A search over share of Se replaced by S for the wanted lattice parameter a of Cd2TeSe (P3m1)

Take Cd2TeSe (P3m1). We change its share of Se replaced by S until the lattice parameter a is 4.515 Å, within 0.005 Å. The calculations are SevenNet-0, done in SevenNet. There are runs at 0, 25, 50, 75 and 100 %. Those are the only settings we can use.

At 100 %, the first run gives 4.446 Å. At the extreme setting used first, the computed value is too low. The remaining settings lie on a single side, and 75 % is taken next. It gives 4.468 Å.

A linear estimate from the last two points puts the target near 22 %. We run at 25 %, the closest available setting. That gives 4.515 Å. That meets the target. At 25 % the value is 4.515 Å. It took three runs.